Out of 10 crystals that contain calcium, which one has an electronic permittivity of 5.65 within 0.10? Candidates are calculated one at a time with PBE in Quantum ESPRESSO to answer this. Here are the values of minimum direct gap for the candidates, all from earlier calculations:

```
candidate,structure,minimum direct gap (eV)
CaBi2O4,R3m,2.2
CaSe,rock salt,3.0
Ba3CaF8,Pm-3m,6.1
CaLiF3,cubic perovskite,6.6
Rb2CaMgF6,Fm-3m,6.8
KCaF3,cubic perovskite,6.3
CaS,zinc blende,3.8
RbCa4AsO3,P-6m2,1.7
CaSnB2O6,R-3,4.0
Ca3PbF8,Pm-3m,5.7
```

Among crystals that contain calcium, earlier results indicate that a larger minimum direct gap usually goes with a lower electronic permittivity. That trend is used to guide the search.

The first candidate is Rb2CaMgF6, and its electronic permittivity comes out at 2.16.

The result is too low, so a crystal whose minimum direct gap is smaller comes next. That is CaBi2O4 (2.2 eV), which gives 5.66.

Since this meets the target value 5.65, the search is finished.